# Selecting a crystal by Young's modulus from among crystals that contain titanium

This workflow searches 12 crystals that contain titanium for a Young's modulus of 401.78 GPa, accepting results within 10.00 GPa. Each candidate is calculated in turn with PET-OMAD-S in UPET 0.3.1.

Earlier calculations give the following values of formation energy for the candidates.

| candidate | structure | formation energy (eV/atom) |
|---|---|---|
| ZrTiC2 | C2/m | -0.8613 |
| Ti2TaBi | P4/mmm | -0.1100 |
| Ti2Nb4C3 | P-3m1 | -0.6059 |
| TiNbMo2 | P2/m | -0.0819 |
| Ti4AlInN2 | P-6m2 | -1.2706 |
| TiAlPt2 | P4mm | -0.8289 |
| Ti2VC3 | I4/mmm | -0.8073 |
| TiTaCu2 | Pmmm | 0.0090 |
| Hf2TiNbN4 | Pmn2_1 | -1.7470 |
| HfTi4N5 | R-3m | -1.9409 |
| Ti2Ta2VC5 | R-3m | -0.7828 |
| TiW2SnS8 | C2/m | -0.7112 |

In earlier results for crystals that contain titanium, crystals whose formation energy is higher mostly have a Young's modulus that is lower. This trend steers the search.

The first candidate is ZrTiC2, with a calculated Young's modulus of 375.51 GPa. Too low. The next choice is Ti4AlInN2, whose formation energy of -1.2706 eV/atom is lower, and it yields 228.60 GPa. Against the rule of thumb, Ti4AlInN2 takes the value further from the target. Clearly the formation energy is not all that matters, and the search goes on. Since the value is too low, HfTi4N5 is tried next because of its lower formation energy of -1.9409 eV/atom. Its result is 396.53 GPa. As this falls within the tolerance, the search ends with this crystal after three runs.